### Finding the biaxial strain in the (010) plane that gives Ti2TaNbSi4 (Pmmm) a chosen in-plane stress

What biaxial strain in the (010) plane gives Ti2TaNbSi4 (Pmmm) an in-plane stress of -3.2 GPa, within 0.5 GPa? PET-OMAD-S calculations in UPET provide the answer. The choice is limited to -1.6, -0.8, +0.8 and +1.6 %, since runs are possible only there.

Starting at +1.6 %, the value is 4.8 GPa.
+0.8 % comes next and gives 2.6 GPa. It was chosen because the value so far is too high and more stretching needs more tensile stress.
Through the last two results, a straight line meets the target at about -1.31 %, so the next run is at -1.6 %. It gives -6.1 GPa.
By a straight line through the last two points the target lies at about -0.80 %. The run at -0.8 %, nearest to it, gives -2.9 GPa.
This is within the tolerance, so the search ends after four runs.